We look for the biaxial strain in the (100) plane that brings the density of Sr2ZrNbO6 (I4/m) to 5.34 g/cm³, with a tolerance of 0.02 g/cm³, using PBE calculations in Quantum ESPRESSO 7.5. The runs are restricted to -2.4, -1.2, 0, +1.2 and +2.4 %, and no other settings can be used.

At 0 %, the first calculation gives 5.49 g/cm³. The current value is too high, and stretching a crystal usually lowers its density. This points towards +2.4 %, where the result is 5.34 g/cm³. The target of 5.34 g/cm³ is met within the tolerance, and the search ends here.